Finding the biaxial strain in the (0001) plane that gives InTe (P-6m2) a chosen in-plane stress

This section looks for the biaxial strain in the (0001) plane that gives InTe (P-6m2) an in-plane stress of -0.71 GPa, allowing a tolerance of 0.10 GPa. The calculations were carried out with PBE+D4 in CP2K. The calculations were limited to the settings -1.5, -0.75, +0.75 and +1.5 %. Any answer therefore refers to one of these values rather than to a point in between.

At -0.75 %, the first calculation gives -0.47 GPa. It is known that more stretching needs more tensile stress. As the result up to this point was too high, this pointed towards -1.5 %, which gave -0.98 GPa. The search found no setting within the tolerance. The results for -1.5 % and -0.75 %, which are neighbours, lie on either side of the target of -0.71 GPa. Of these, -0.75 % is closer, with -0.47 GPa. By linear interpolation, the target would be reached at about -1.10 %.